Which of 10 crystals of space group P4/mmm that contain sulfur reaches a mean nearest-neighbour distance of 2.70 Å, within 0.02 Å? We answer this with LDA in SIESTA, calculating one candidate at a time. We already know the mean atomic mass of every candidate, as the following table shows.

```json
[
  {"candidate": "MgZn3Sb2S", "mean atomic mass (u)": 70.9},
  {"candidate": "MgZn3Bi2S", "mean atomic mass (u)": 95.8},
  {"candidate": "Hg2TeS", "mean atomic mass (u)": 140.2},
  {"candidate": "Pb4Te2SeS", "mean atomic mass (u)": 149.4},
  {"candidate": "MgPbS2", "mean atomic mass (u)": 73.9},
  {"candidate": "BaAlS2F", "mean atomic mass (u)": 49.5},
  {"candidate": "Ge2SeS", "mean atomic mass (u)": 64.1},
  {"candidate": "CuPbS2", "mean atomic mass (u)": 83.7},
  {"candidate": "MgCdS2", "mean atomic mass (u)": 50.2},
  {"candidate": "Cd2SO", "mean atomic mass (u)": 68.2}
]
```

Earlier results for crystals of space group P4/mmm that contain sulfur show that those with a higher mean atomic mass mostly have a larger mean nearest-neighbour distance. This guides the choice among the candidates.

1. MgPbS2 comes first and gives a mean nearest-neighbour distance of 2.80 Å.
2. Since the value is too high, we move to a lower mean atomic mass and calculate MgCdS2 (50.2 u), which yields 2.64 Å.
3. The last two results, joined by a straight line, point to a mean atomic mass of about 59.1 u. Of the candidates left, Ge2SeS lies closest with 64.1 u. It gives 2.74 Å.

The results so far and the search rule suggest that the wanted crystal should have a mean atomic mass between 50.2 u and 64.1 u. No untried candidate falls in this range, so the search stops here. Across three runs, the closest value is 2.74 Å, for Ge2SeS.